Here 8 crystals that contain sulfur are screened for a minimum direct gap of 1.083 eV, within 0.040 eV. The minimum direct gap of each candidate is computed separately with revPBE+D3 in GPAW 26.7.0.

The candidates and their known mean atomic masses are listed below.

| candidate | mean atomic mass (u) |
|---|---|
| Zn2SeS (P3m1) | 60 |
| Zn4SeS3 (P3m1) | 55 |
| ZnS (wurtzite) | 49 |
| Ga2SeS (P6_3mc) | 63 |
| AgBiS2 (R-3m) | 95 |
| Cd2TeS (P3m1) | 96 |
| AgAsS2 (R-3m) | 62 |
| In2S3 (R-3c) | 65 |

Earlier results for crystals that contain sulfur show that those with a higher mean atomic mass mostly have a smaller minimum direct gap. This guides the choice of candidates.

The first candidate, Cd2TeS, gives 0.206 eV. A result that is too low calls for a lower mean atomic mass. The candidate In2S3 has 65 u. It yields 0.716 eV. Since the result is too low, Zn4SeS3 is chosen next for its lower mean atomic mass of 55 u. It yields 1.835 eV. Line through the last two results: mean atomic mass ≈ 62 u. Nearest candidate left is AgAsS2 at 62 u. It gives 1.105 eV. With this result, the target of 1.083 eV is met within the tolerance. The crystal sought has thus been found.